### Which biaxial strain in the (0001) plane puts the band gap of BN (P6_3/mmc) where I want it

Goal: a band gap of 3.450 eV for BN (P6_3/mmc), within 0.006 eV, by tuning the biaxial strain in the (0001) plane. Calculations: LDA in ABINIT 10.8.3. My runs have to be done at one of -1.5, -1, -0.5 and 0 %.

Starting at -0.5 %, I get 3.490 eV.
That is too high, and one run does not tell me which way to go, so I made a second run at 0 %. It gives 3.449 eV.
That matches 3.450 eV within tolerance. Done.
Exactly 3.450 eV would come at about -0.012 %, interpolating between runs.